In this exercise, the biaxial strain in its plane is varied until the effective hole mass of GaTe (single layer) equals 1.639 mₑ within 0.050 mₑ. The values are calculated with PBE+D3(BJ) using VASP 6.6.1. Only the settings -0.75, 0, +0.75 and +1.5 % may be used for runs. Intermediate values are not accessible.

We begin at 0 %, which yields 2.155 mₑ. The value exceeds the target, but one run does not tell us which way to proceed. We therefore try +0.75 %, which gives 1.864 mₑ. From a linear estimate based on the last two runs, the target should be reached at about +1.33 %. The run at +1.5 %, the nearest possible setting, gives 1.638 mₑ. This value is close enough to 1.639 mₑ, and the search is complete after three runs.

The table that follows records each of the preceding runs, listed in the order in which they were carried out.

| strain (%) | hole mass (mₑ) |
|---|---|
| 0 | 2.155 |
| 0.75 | 1.864 |
| 1.5 | 1.638 |